Adjustment of strain along [0001] under uniaxial stress to reach a set band gap for K4CdP2 (R-3m)

This search determined the strain along [0001] under uniaxial stress at which the band gap of K4CdP2 (R-3m) equalled 0.835 eV within 0.005 eV, using LDA in VASP. The available settings were limited to 0, +1, +2 and +3 %, and no runs were made at other values.

Starting at +2 %, the calculation returned 0.819 eV. The result fell short of the target, but one run alone did not indicate the direction. A second run at +3 % gave 0.786 eV.

With the change in the wrong direction, the search went to the other side, to +1 %. The result was 0.845 eV. Neither +1 % nor +2 % gave a result within the tolerance, although the two settings were neighbours and their results enclosed the target of 0.835 eV. Of the two, +1 % was closer, with 0.845 eV. The target would have been reached at about +1.4 % on a straight line between them.